**Identifying a crystal with a given effective electron mass among crystals of space group R3m**

Which of 10 crystals of space group R3m has an effective electron mass of 0.329 mₑ, within 0.020 mₑ? The effective electron mass is calculated for one candidate at a time with PBEsol in Quantum ESPRESSO 7.5. The geometries were taken from a preceding relaxation with PBE. Earlier calculations provide the band gap for every candidate. These values are collected below.

```
candidate  band gap (eV)
Zn4HgS5             0.71
KBrO3               3.84
BaPbSeS             1.61
Al4SbAs3            0.54
InBN2               0.75
K2ZrAlBO6           3.35
Si9Ge5              0.38
InGaZnO4            1.03
GaInP2              0.45
Zn5Te3Se2           0.41
```

For crystals of space group R3m, earlier results indicate that the effective electron mass is mostly larger when the band gap is larger. The search makes use of this. For Zn5Te3Se2, the first candidate, the effective electron mass comes out as 0.068 mₑ. The result lies below the target. Moving to a larger band gap, we calculate InGaZnO4 (band gap 1.03 eV) and find 0.173 mₑ. A linear estimate from the last two results places the target near a band gap of 1.95 eV. The closest remaining candidate is BaPbSeS (1.61 eV), which yields 0.246 mₑ. Because this is too low, the search moves to K2ZrAlBO6, a crystal with a larger band gap of 3.35 eV. Its result is 0.506 mₑ. The search ends here without a match for the target of 0.329 mₑ. The results obtained so far, read alongside the guiding rule, indicate that the wanted crystal should have a band gap between 1.61 eV and 3.35 eV. No candidate that remains untried has a band gap in this interval. Of the crystals computed, BaPbSeS came closest, with a value of 0.246 mₑ.